Finding which of the 8 films that contain indium has an ionisation energy of 5.21 eV, within 0.03 eV, meant calculating the candidates one after the other, which I did with r2SCAN+rVV10 in the unnamed code. The geometries come from an earlier relaxation with PBEsol, not from these calculations. Earlier calculations give the band gap for every candidate, and I have collected these in the following table.

```
candidate          crystal structure    film  band gap (eV)
GaIn3AsN3(11-20)                P3m1   5.4 Å          0.242
In3AsPN(11-20)                  P3m1   6.0 Å          0.734
AlIn2Cu3O6(100)                 C2/m  15.2 Å          0.665
AlIn4As2P3(11-20)                R3m   6.2 Å          0.777
AlGaInSb2P(110)               C222_1  17.2 Å          0.953
AlInCu2O4(10-10)               P-3m1  10.6 Å          0.652
La2ScInO6(010)                P2_1/c   5.9 Å          3.193
AlInAsP(11-20)                   R3m   4.1 Å          2.183
```

Earlier results for films that contain indium show that those with a larger band gap mostly have a higher ionisation energy, and I used this to guide the choice. I started with GaIn3AsN3(11-20), whose ionisation energy came out at 4.94 eV. Since the result was below the target, I moved to AlIn4As2P3(11-20), with a larger band gap of 0.777 eV, and got 5.42 eV. The last two results, joined by a straight line, point to a band gap of about 0.543 eV. Among the remaining crystals AlInCu2O4(10-10) is closest, with 0.652 eV, and it gave 4.92 eV. To bring the value up, the next candidate needed a larger band gap, so I took In3AsPN(11-20) (0.734 eV), which gave 5.22 eV. This is therefore the crystal the search was meant to find, reached after four runs.